Searching among crystals that contain cadmium for a chosen effective hole mass

Among 13 crystals that contain cadmium, the search is for a crystal with an effective hole mass of 0.128 mₑ, allowing 0.010 mₑ. Each candidate's effective hole mass is computed in turn with PBEsol in GPAW.

The following table gives the minimum direct gap for every candidate, taken from earlier calculations.

```
candidate       structure  minimum direct gap (eV)
CdPb2S3              Immm                     1.08
AlGaCdTe4             I-4                     1.48
MgZn2CdO4            Amm2                     0.66
Rb2CdPbCl6         P4/mmm                     2.25
Be3CdSe3S             R3m                     2.53
BeCd2Te2Se           P3m1                     0.55
Zn3CdSe4            P-43m                     0.99
In2CdGeP4           I-42m                     0.70
CdAg2SiSe2S2           C2                     0.69
CdSiAs2             I-42d                     0.59
Zn3Cd3Te5S             Cm                     0.60
CdSe          zinc blende                     0.48
Zn3Cd3Se2S4          P3m1                     1.11
```

Earlier results for crystals that contain cadmium show that those with a larger minimum direct gap mostly also have a larger effective hole mass, and this guides the choice among the candidates.

The first candidate is AlGaCdTe4, whose effective hole mass comes out as 0.248 mₑ.

The result exceeds the target, and the search turns to a smaller minimum direct gap. The choice is CdPb2S3, at 1.08 eV, which yields 0.230 mₑ.

Too high, then. Moving to a smaller minimum direct gap leads to In2CdGeP4 (0.70 eV), for which the calculation returns 0.146 mₑ.

A linear estimate from the last two results gives a minimum direct gap of about 0.62 eV. Zn3Cd3Te5S is nearest among those left. Its minimum direct gap is 0.60 eV, and it gives 0.185 mₑ.

Here the rule of thumb fails: Zn3Cd3Te5S moves the result away from the target, showing that the minimum direct gap does not tell the whole story. The search carries on. Since the value is too high, the next candidate should have a smaller minimum direct gap. CdSe, with 0.48 eV, gives 0.132 mₑ.

This is the crystal the search was meant to find, and it took five runs to reach it.